At which strain along [010] under uniaxial stress does IrWO5 (Amm2) attain a mean nearest-neighbour distance of 1.893 Å, to within 0.001 Å? This was determined from PBEsol calculations performed with the unnamed code. Calculations are available only at the following settings: -2, -1, 0, +1 and +2 %.

An initial calculation at 0 % yields 1.886 Å. It is known that stretching a crystal usually moves its atoms apart. As the value so far was too low, the search moved to +1 %, where the result was 1.891 Å. The last step went in the right direction but not far enough, so the next run was made further on, at +2 %. It gives 1.893 Å. This agrees with the target of 1.893 Å within the tolerance, and the search ends after three runs.